Goal: find the pressure that brings the minimum direct gap of SrS (rock salt) to 4.188 eV, give or take 0.020 eV. Method: G0W0@PBE, code: VASP. We did not relax the structures again here. They come from an earlier relaxation with PBEsol. Calculations can be done at 0, 2, 4, 6 and 8 GPa, and at no other setting.

Our first setting is 0 GPa. It gives 4.396 eV. The first run sat at one end of the available range and came out too high, so only settings on one side remain. The next run uses 2 GPa and gives 4.297 eV. The linear estimate from the two latest results is about 4.2 GPa. At 4 GPa, the nearest available setting, the result is 4.193 eV. This is close enough to the target of 4.188 eV, and the search stops after three runs.